**A search among crystals of space group R3m for a specified minimum direct gap**

Among 13 crystals of space group R3m, a crystal with a minimum direct gap of 1.654 eV, within 0.100 eV, is sought. The candidates are calculated individually with r2SCAN in VASP.

The mean atomic mass of each candidate is already known and is listed below.

| candidate | mean atomic mass (u) |
|---|---|
| MgZn3CdSe5 | 72.77 |
| Si4Ge | 36.99 |
| GaSb3As4 | 91.84 |
| Si3Ge2C5 | 28.96 |
| In5As2P3 | 81.69 |
| CsYBr2Cl2 | 75.42 |
| ZnPbTeS | 108.06 |
| KNO3 | 20.22 |
| MgTiO3 | 24.03 |
| ZnCd4Te4Se | 110.44 |
| CaZnIN | 61.59 |
| Y3AlInN5 | 47.86 |
| InAlSb2 | 96.33 |

Earlier results for crystals of space group R3m show that those with a higher mean atomic mass mostly have a smaller minimum direct gap. This relation guides the choice of the next candidate.

The search starts with MgZn3CdSe5, and the result is 1.546 eV.

Since the value falls short of the target, the next candidate has a lower mean atomic mass. This is CaZnIN (61.59 u), which yields 0.712 eV.

For CaZnIN, the result departs from the target despite the trend, which indicates that factors other than mean atomic mass play a part. The search goes on. Being too low, the last result points to a lower mean atomic mass. Si4Ge, with 36.99 u, is calculated next and gives 1.608 eV.

This candidate satisfies the target within the tolerance, which completes the search after three runs.